Which of 9 crystals of space group Pm has a band gap of 2.63 eV, within 0.10 eV? Calculations with SCAN in GPAW 26.7.0 answer this, one candidate at a time. All structures had first been relaxed with PBEsol, and the present calculations were carried out on these relaxed structures. What is known in advance is the mean atomic mass of each candidate, set out below.

```
candidate	mean atomic mass (u)
Mg2ZnCdS4	44
ZrHf2Ti3Al2Ni	78
Mg2ZnCdTe4	92
Al5Ga2InAs6P2	56
Mg2ZnCdSe4	68
InAlN2	42
Ti3PdSi4	45
Y2Al3Ga3N8	36
HfTa2W3C6	97
```

Earlier results for crystals of space group Pm show that those with a higher mean atomic mass mostly have a smaller band gap. This guides the choice among the candidates. Taking Ti3PdSi4 as the first candidate, we obtain a band gap of 0.00 eV. Being too low, this points towards a lower mean atomic mass. The candidate Y2Al3Ga3N8, with a mean atomic mass of 36 u, gives 2.65 eV. This is the crystal that was sought, and the search ends here.